Calculations with PBE, performed in VASP, are used to find the biaxial strain in the (001) plane that brings the minimum optical phonon frequency of MgSiP2 (I-42d) to 120.4 cm⁻¹ within 0.8 cm⁻¹. Runs are possible at -1.5, 0, +1.5 and +3 % only, and no other settings were considered.

The first calculation, at 0 %, gives 122.0 cm⁻¹. With the value too high and the direction of change not yet known, a second setting, -1.5 %, is tried. This gives 118.0 cm⁻¹. The search was ended without a match. Although 120.4 cm⁻¹ lies between the results of -1.5 % and 0 %, adjacent in the set of available settings, both deviate by more than the tolerance. The nearest value, 122.0 cm⁻¹, was obtained with 0 %, and interpolation places the target at about -0.6 %.